Which of these 11 crystals that contain gallium has an effective electron mass of 0.27 mₑ, within 0.01 mₑ? We find out by running PBE+D3 in SIESTA on one candidate at a time. Before these calculations, we relax the crystal structures with a different method, PBEsol. Earlier calculations already give the minimum direct gap of each candidate, so we list them here.

```
candidate          minimum direct gap (eV)
GaAlSb2 (P3m1)                        0.43
AlGa4Sb5 (R3m)                        0.31
Al2Ga2InP5 (Imm2)                     1.44
AlGaO3 (R3)                           4.02
AlGa3O6 (Cm)                          2.70
Ga4InN5 (R-3m)                        0.95
AlGaInN3 (P2_1)                       1.86
Ga3AsP2 (P3m1)                        1.34
MgGa4CdO8 (F-43m)                     2.38
AlGaIn2Sb4 (I-4)                      0.35
Ga3SbAsP (Imm2)                       0.44
```

We lean on a trend from earlier results. In crystals that contain gallium, the ones with a larger minimum direct gap mostly show a larger effective electron mass, and that tells us where to look. We try Ga3SbAsP first and find 0.04 mₑ. Too low. We move to a larger minimum direct gap and take AlGa3O6, whose minimum direct gap is 2.70 eV. It gives 0.27 mₑ. That matches what we want, so this crystal is our answer.